## Finding the share of O replaced by S that gives InCuO2 (R-3m) a desired lattice parameter a

For InCuO2 (R-3m), the share of O replaced by S is sought at which its lattice parameter a comes to 3.3077 Å, within 0.0030 Å, by means of r2SCAN calculations performed with the unnamed code. Calculations are available only at 0, 3.12, 6.25 and 12.5 %, so the answer can be given only in terms of these settings.

The first setting tried is 6.25 %, which gives 3.3397 Å.

Since the result is too high and the direction of change is not yet known, a second run is carried out at 0 %, which yields 3.3073 Å.

No further calculation is required, as this result already lies within the tolerance.

If one interpolates between the runs, exactly 3.3077 Å is expected at about 0.08 %.